The target is a lattice parameter a of 3.5008 Å for ReMoTe4 (P-6m2), to within 0.0090 Å. The setting varied is pressure, and each run uses rev-vdW-DF2 in Quantum ESPRESSO. Runs exist for 0, 2, 4, 6 and 8 GPa only.

A first calculation at 0 GPa returns 3.6046 Å. At this point the value is too high. From physics, pressure usually shortens the lattice parameters, so 2 GPa comes next, with a result of 3.5484 Å.

On a straight line through the previous two results the target falls at about 3.7 GPa. Running at 4 GPa, the nearest setting, gives 3.4949 Å. That result meets the target of 3.5008 Å within the tolerance, so no further runs are needed.

For reference, the runs appear here in the order in which they were made.

```
pressure (GPa)   a (Å)
0               3.6046
2               3.5484
4               3.4949
```